The task is to find, among 13 crystals that contain gallium, one with a formation energy of -0.7020 eV/atom to within 0.0600 eV/atom. Candidates are calculated one by one with LDA in VASP 6.6.1.

The table below lists the volume per atom for each candidate, taken from earlier calculations.

| candidate | volume per atom (Å³) |
|---|---|
| Al3Ga5Sb3As2N3 (P3m1) | 19.42 |
| VGaO4 (Cmcm) | 11.15 |
| Al3Ga3Sb5As (P3m1) | 27.36 |
| GaCuO2 (P3m1) | 11.45 |
| GaN (wurtzite) | 11.09 |
| Ga3BSb4 (R3m) | 25.18 |
| LaGa3Pd (I-4m2) | 18.64 |
| Ga2SbP (R-3m) | 19.26 |
| YScAlGaN4 (Pm) | 12.82 |
| GaGe2SbTe5 (P3m1) | 26.72 |
| ScAlGa2N4 (Pm) | 11.55 |
| GaSb2AsP2 (P3m1) | 26.39 |
| GaIn2P3 (Imm2) | 22.97 |

For crystals that contain gallium, earlier calculations indicate that the formation energy is mostly higher where the volume per atom is larger. The selection of candidates follows this trend.

The first calculation, for GaCuO2, yields -1.3141 eV/atom. The result falls short of the target. The next candidate is therefore LaGa3Pd, whose volume per atom is larger at 18.64 Å³, and it yields -0.7396 eV/atom. This crystal meets the target within the tolerance and is the one sought, found after two runs.